At which thickness of a film with (010) faces does the density of states near the Fermi level of VWSi4 (Cmmm) reach 1.17 states/eV per atom, within 0.03 states/eV per atom? Calculations with PBEsol in VASP answer this question. At present, runs can be set up at 3.9, 7.8, 11.7 and 15.6 Å only.

A first run at 15.6 Å results in 0.54 states/eV per atom. Because the opening run already used the outermost setting and came out too low, the search could move in one direction only. The next run used 11.7 Å, with the result 0.59 states/eV per atom.

Moving further in the same direction, to 7.8 Å, yields 0.64 states/eV per atom. Still short of the target after a step in the right direction, the search moves on to 3.9 Å, which gives 1.19 states/eV per atom. The target of 1.17 states/eV per atom is met within the tolerance, and no further runs are needed.